Here there are 15 crystals of three elements, and the goal is the one whose minimum direct gap comes to 1.1 eV, within 0.2 eV. Each candidate is calculated separately with LDA, using GPAW with local orbitals. The starting point is a set of structures relaxed with r2SCAN, a different method from the one behind these results. To guide the choice, this is the mean atomic mass of every candidate, already known:

| candidate | structure | mean atomic mass (u) |
|---|---|---|
| Mg2SeS | P-4m2 | 39.9 |
| MgGeO2 | Pnma | 32.2 |
| Al5Ga3As8 | P1 | 59.0 |
| BeWO4 | F-43m | 42.8 |
| GaAlP2 | I-42d | 39.7 |
| Mg2SeS | P3m1 | 39.9 |
| SrBi2O6 | P-31m | 66.8 |
| Ga2Se2S | Cm | 65.9 |
| Ca2SeS | P-4m2 | 47.8 |
| Cd2TeSe | P-4m2 | 107.8 |
| MgZnS2 | Cm | 38.5 |
| Pb2SeS | P-4m2 | 131.4 |
| Sc5GaN6 | P-6m2 | 31.5 |
| BeSO4 | I-4 | 17.5 |
| ZnCdSe2 | Cm | 83.9 |

We lean on earlier results for crystals of three elements here, which show that those with a higher mean atomic mass mostly have a smaller minimum direct gap. The first calculation is for Mg2SeS (P-4m2), and the result is 2.6 eV. The value lies above the target. A crystal with a higher mean atomic mass should help, so Ga2Se2S (65.9 u) is next, giving 0.5 eV. A straight line through the last two results puts the target at a mean atomic mass of about 58.5 u. Among the candidates left, Al5Ga3As8 comes nearest with 59.0 u, and it gives 1.1 eV. So the search stops here, since this crystal is the one we were after, found after three runs.